A search of crystals of space group I4/mmm for a prescribed density

The question is which of 13 crystals of space group I4/mmm has a density of 20.78 g/cm³, within 0.40 g/cm³. The density is calculated for one candidate at a time with TPSS in VASP. Known values of the mean atomic mass for the candidates are as follows.

<table>
<tr><th>candidate</th><th>mean atomic mass (u)</th></tr>
<tr><td>CuSn2</td><td>100.3</td></tr>
<tr><td>Sc2GaN3</td><td>33.6</td></tr>
<tr><td>MnGaNi2</td><td>60.5</td></tr>
<tr><td>AuSn2</td><td>144.8</td></tr>
<tr><td>Ca2ZnN2</td><td>34.7</td></tr>
<tr><td>VSi2</td><td>35.7</td></tr>
<tr><td>RbAgO</td><td>69.8</td></tr>
<tr><td>Rh</td><td>102.9</td></tr>
<tr><td>AgSn2</td><td>115.1</td></tr>
<tr><td>Pt</td><td>195.1</td></tr>
<tr><td>Mg3SeS2</td><td>36.0</td></tr>
<tr><td>SrC2</td><td>37.2</td></tr>
<tr><td>Sn</td><td>118.7</td></tr>
</table>

Earlier results for crystals of space group I4/mmm show that those with a higher mean atomic mass mostly have a higher density. This guides the choice of the next candidate.

The first calculation, for AuSn2, yields a density of 10.26 g/cm³. Being below the target, the result points to a crystal with a higher mean atomic mass. For Pt, with 195.1 u, the calculation gives 20.90 g/cm³. The crystal thus meets the target of 20.78 g/cm³, and no further candidate is examined.